The volume per atom of crystals of space group I4_1/amd and the search for a target value

Which of 11 crystals of space group I4_1/amd has a volume per atom of 20.581 Å³, within 0.800 Å³? To answer this, candidates are calculated one after another with PET-MAD-S 1.6 in UPET 0.3.1. The candidates and their known mean atomic masses are listed in the table.

```
candidate  mean atomic mass (u)
TaGaO4                     52.4
Bi2Se                     165.6
NaScSe2                    56.5
IrO2                       74.7
LiSbS2                     48.2
BaGe2                      94.2
Li2AgSn2                   71.8
MgZnI4                     99.5
SnO2                       50.2
HfTiSe4                    90.4
ScInN2                     46.9
```

Among crystals of space group I4_1/amd, a higher mean atomic mass has mostly come with a larger volume per atom in earlier results. The search used this to decide which candidate to try.

NaScSe2 is calculated first, with a result of 22.445 Å³.

This is too high, so a crystal with a lower mean atomic mass is next: LiSbS2, whose mean atomic mass is 48.2 u. It gives 20.249 Å³.

This crystal is therefore the one the search was looking for.